## Which biaxial strain in the (0001) plane brings SiO2 (P3_221) to the wanted minimum direct gap?

The task is to find the biaxial strain in the (0001) plane that brings the minimum direct gap of SiO2 (P3_221) to 5.922 eV, within 0.005 eV. Calculations with PBEsol in VASP answer it. We restrict the search to -1, 0, +1 and +2 %, since the setup allows runs at these settings only.

The first run, at 0 %, gives 5.991 eV. This is too high, and one run does not show which way to go, so we make a second run at +2 %. It gives 5.924 eV. This falls within the tolerance, which completes the search in two runs.